A target c-axis product of resistivity and mean free path among crystals of space group I4/mmm that contain cobalt

Among 11 crystals of space group I4/mmm that contain cobalt, we look for one with a c-axis product of resistivity and mean free path of 40.59 ×10⁻¹⁶ Ω m², within 1.00 ×10⁻¹⁶ Ω m². The c-axis product of resistivity and mean free path is calculated for one candidate at a time with PBEsol in VASP.

For each of the candidates, the volume per atom is known from previous calculations:

| candidate | volume per atom (Å³) |
|---|---|
| YCo2Si2 | 14.21 |
| Co4Pd | 11.30 |
| LaCo2Si2 | 15.57 |
| CaCo2As2 | 15.77 |
| Fe2CoPt | 12.14 |
| Al2Co2Cu | 11.83 |
| Al4Co | 14.31 |
| ScCo2Si2 | 13.26 |
| KCo2Se2 | 18.90 |
| ZrV2Co2 | 14.26 |
| TlCo2Se2 | 18.84 |

Previous results for crystals of space group I4/mmm that contain cobalt point to a pattern. Those with a larger volume per atom tend to have a larger c-axis product of resistivity and mean free path, and this pattern steers the search. The first candidate is Al2Co2Cu, whose c-axis product of resistivity and mean free path comes out at 15.36 ×10⁻¹⁶ Ω m². To bring the value up toward the target, we take CaCo2As2, with a larger volume per atom of 15.77 Å³. Its result is 11.73 ×10⁻¹⁶ Ω m². Contrary to what the volume per atom suggested, CaCo2As2 takes the result further from the target. The rule of thumb has its limits, and we carry on. Since the value falls short, the search moves to KCo2Se2, whose volume per atom of 18.90 Å³ is larger. It gives 41.20 ×10⁻¹⁶ Ω m². The value now falls within the accepted range around the target, so this is the crystal the search was after.